### Finding the share of Pd replaced by Au that gives Pd (fcc) a chosen volume per atom

My aim was to find the share of Pd replaced by Au for which the volume per atom of Pd (fcc) comes to 15.4 Å³ with an accuracy of 0.1 Å³. I did this with rev-vdW-DF2 in Quantum ESPRESSO 7.5. My calculations are limited to the settings 0, 25, 50, 75 and 100 %.

My first run, at 25 %, gave 15.6 Å³.

With the value too high and only one point so far, I needed a second run to see the trend. At 50 % I got 16.2 Å³.

To correct the wrong direction of the last step, I ran 0 % next and obtained 15.0 Å³.

Neither 0 % nor 25 % gives a result within the tolerance of the target, although the target of 15.4 Å³ lies between their results and the two settings are neighbours. The best I could get was 15.6 Å³ with 25 %. A straight line between the two results reaches the target at roughly 17 %.